Here the target is a mean nearest-neighbour distance of 1.574 Å for BN (wurtzite), within 0.001 Å, and the quantity we vary is the biaxial strain in the (0001) plane. Calculations are done with PBEsol in VASP 6.6.1. Keep in mind that calculations are available only at -0.75, 0, +0.75 and +1.5 %, so the answer has to be one of these settings.

A first run at 0 % gives 1.560 Å. So far the result is too low. Recall that stretching a crystal usually moves its atoms apart. Following that, we try +1.5 % next and obtain 1.574 Å. The target is met within the tolerance, and the search is complete.